The aim is to find the thickness of a film with (001) faces at which the minimum direct gap of SiGeN2O (P2_1) reaches 2.939 eV, to within 0.008 eV. Calculations with revPBE in GPAW are used for this. Before the calculations, the structures were relaxed using PBEsol. The choice of setting is confined to 4.8, 9.6, 14.4 and 19.3 Å.

Starting at 19.3 Å gives 3.109 eV. Too high at the first, end-of-range setting. That leaves settings on one side only. The next, 9.6 Å, gives 3.029 eV.

Moving on in the same direction to 4.8 Å gives 2.940 eV. That is close enough to 2.939 eV, and the search finishes here.